I look among 15 crystals that contain molybdenum for one with a density of 6.31 g/cm³ within 0.30 g/cm³, calculating each candidate in turn with PBEsol in VASP 6.6.1. The table gives the known mean atomic mass of each candidate.

\begin{tabular}{lrr}
\hline
candidate & structure & mean atomic mass (u) \\
\hline
WMoSi2Ge2 & C2/m & 80.2 \\
FeMoAsP & P3m1 & 64.4 \\
TiTaMo & Imma & 108.3 \\
TiMoB3 & Cmcm & 35.2 \\
CrMoO6 & Pmm2 & 30.5 \\
W3Mo2 & I4/mmm & 148.7 \\
AgMo2BiO8 & I-4 & 53.1 \\
WMo3 & Immm & 117.9 \\
IrMoGe2 & P2\_1 & 108.4 \\
HfNbMoN3 & Imm2 & 68.2 \\
Nb7MoN8 & Pmmm & 53.6 \\
Cr2MoN3 & P-3m1 & 40.3 \\
WMo3Si8 & Immm & 58.0 \\
MnMo3P4 & P-6m2 & 58.3 \\
Zr2MnMoB8 & Pmmm & 35.0 \\
\hline
\end{tabular}

Earlier results for crystals that contain molybdenum show that those with a higher mean atomic mass mostly have a higher density. I used this to choose among the candidates. Starting with WMoSi2Ge2, I obtain a density of 9.44 g/cm³. To bring the value down, I pick Cr2MoN3, with a lower mean atomic mass (40.3 u), and get 7.46 g/cm³. Since the value is above the target, I choose CrMoO6, whose mean atomic mass is lower at 30.5 u. Its result is 3.68 g/cm³. A linear estimate gives a mean atomic mass of about 37.3 u. The nearest remaining candidate is TiMoB3 with 35.2 u, and its result is 6.36 g/cm³. It matches the target of 6.31 g/cm³, so the search ends with this crystal.